For WMo3S8 (Imm2), we want to find the strain along [001] under uniaxial stress at which the minimum direct gap comes to 1.49 eV, within 0.01 eV. We answer this with calculations using GFN1-xTB in tblite. Before these calculations, the crystal structures had been relaxed with PBE+D3(BJ). The settings available to us are limited to -0.75, 0, +0.75 and +1.5 %, so the search has to stay within these values.

As a starting point we choose +1.5 %, and the calculation gives 1.43 eV. A value that is too low at an extreme setting narrows the search a good deal: only the settings on one side are left. Following this, we move on to +0.75 %. The calculation gives 1.47 eV. We moved in the right direction, but not far enough. So we go on to −0.75 % and get 1.56 eV. Since the target is between what we found at −0.75 % and at +0.75 %, we next run at 0 %, which sits between these settings. The result is 1.52 eV. Here no available setting gives the target. The neighbouring settings 0 % and +0.75 % give results on either side of 1.49 eV, yet both fall outside the tolerance. The nearest result comes from +0.75 %, which gives 1.47 eV. If we draw a straight line between the two results, it meets the target at about +0.45 %.